# Films with (10-10) faces with a prescribed ionisation energy

Task: find, among 10 films with (10-10) faces, a crystal whose ionisation energy is 5.32 eV (tolerance 0.10 eV). Method: HSE06@PBE, program: GPAW, one candidate per run. The geometries come from an earlier relaxation with PBEsol. From earlier calculations, the band gap of every candidate is known. The values are:

```
candidate         crystal structure             film  band gap (eV)
LuF3(10-10)                   P-3m1            6.6 Å          9.823
Al2GaInO6(10-10)              P-3m1            5.5 Å          3.334
SiC(10-10)                 wurtzite  8.0 Å, H-capped          3.966
Ga5InAs6(10-10)                P31m           12.1 Å          1.782
SiGe3(10-10)                 P6_3mc  3.4 Å, H-capped          2.404
AlSb(10-10)                wurtzite           11.3 Å          1.576
ZrCdN2(10-10)                  R-3m            3.8 Å          1.016
ZnS(10-10)                   P6_3mc           10.9 Å          2.143
LiAgCl2(10-10)                 R-3m            4.3 Å          2.966
BaSr2O3(10-10)                P-3m1           12.8 Å          1.825
```

The choice is guided by earlier results for films with (10-10) faces: in these, a larger band gap mostly comes with a higher ionisation energy.

1. First candidate: BaSr2O3(10-10), with 3.72 eV.
2. The value is below the target. The next candidate, SiC(10-10), has a larger band gap of 3.966 eV and yields 5.59 eV.
3. Linear estimate: band gap about 3.657 eV. Nearest remaining candidate: Al2GaInO6(10-10), 3.334 eV. Result: 7.57 eV.
4. For Al2GaInO6(10-10), the value moved away from the target. This shows that the band gap is not the only factor. We continue. Since the value exceeds the target, we move to a smaller band gap and take SiGe3(10-10), whose band gap is 2.404 eV. The result is 5.27 eV.

This crystal meets the target 5.32 eV within the tolerance, so it is the one sought. The search ends after four runs.